Which of 14 crystals of four elements has a minimum direct gap of 3.462 eV, within 0.100 eV? We calculate the minimum direct gap for one candidate at a time, with N12-SX in VASP 6.6.1. The geometries are those relaxed with r2SCAN, not with the method used for the values. The mean atomic mass needs no new calculation. The table shows it for each candidate.

| candidate | mean atomic mass (u) |
|---|---|
| BeAg2SnSe4 (I-4) | 82.42 |
| CaAlAsO (P6_3mc) | 39.50 |
| TaNbIn2O8 (P2) | 52.62 |
| CaAlPO (P6_3mc) | 28.51 |
| AlGaCu2S4 (I-42m) | 44.00 |
| CaAlBiO (P6_3mc) | 73.01 |
| AlIn2AsP2 (Cm) | 65.58 |
| Zn2SiSnO6 (R3) | 37.35 |
| GaIn2AsP2 (Cm) | 72.71 |
| In2BAsP2 (Cm) | 62.89 |
| CaAlSbO (P6_3mc) | 51.20 |
| GaCu2BS4 (I-42m) | 41.98 |
| ScGaCu2S4 (I-42m) | 46.25 |
| GaTlCu2S4 (I-42m) | 66.18 |

Earlier results for crystals of four elements show that those with a higher mean atomic mass mostly have a smaller minimum direct gap. We use this to guide the choice.

The first candidate is In2BAsP2. Its minimum direct gap comes out as 1.051 eV.

The value falls short. We choose Zn2SiSnO6, whose mean atomic mass of 37.35 u is lower. The calculation yields 4.259 eV.

The linear estimate gives a mean atomic mass of about 43.70 u. Of the crystals left, AlGaCu2S4 lies nearest, at 44.00 u. We get 2.271 eV.

Fit a straight line to the last two results. The target sits at a mean atomic mass of about 40.02 u. CaAlAsO, with 39.50 u, is the best match left and yields 3.514 eV.

This is within the tolerance of the target, and the search stops after four runs.